**The pressure at which CuAuHg2Si2 (F222) reaches a target density**

Runs with PBEsol in VASP 6.6.1 are used to find the pressure at which CuAuHg2Si2 (F222) has a density of 12.181 g/cm³, to within 0.060 g/cm³. Calculations are available only at the following settings: 0, 5, 10 and 15 GPa.

Starting at 0 GPa, the result is 11.274 g/cm³. Because pressure raises the density, a value that is too low points the search towards 5 GPa, where the result is 11.767 g/cm³.

A linear estimate from the last two runs puts the target at about 9.2 GPa. The closest setting available is 10 GPa, and it gives 12.185 g/cm³. The result agrees with the target of 12.181 g/cm³ within the tolerance, so the search stops here.